Using UPET 0.3.1 with PET-MAD-S 1.6, we change the strain along [001] under uniaxial stress for Cu3N (ReO3 type) until its density lies within 0.007 g/cm³ of 6.371 g/cm³. Runs can be done only at -3.6, -2.4, -1.2 and 0 %.

The first run, at 0 %, gives 6.324 g/cm³. The value so far is too low. Since stretching a crystal usually lowers its density, the next setting is -2.4 %, which gives 6.420 g/cm³.

From a straight line through the last two points, the target lies at about -1.2 %. At -1.2 %, the nearest available setting, the run gives 6.373 g/cm³. The result is close enough to 6.371 g/cm³, and the search ends here.

For reference, the following table collects the runs described above in the order in which they were made.

\begin{tabular}{lr}
\hline
strain (\%) & density (g/cm³) \\
\hline
0 & 6.324 \\
-2.4 & 6.420 \\
-1.2 & 6.373 \\
\hline
\end{tabular}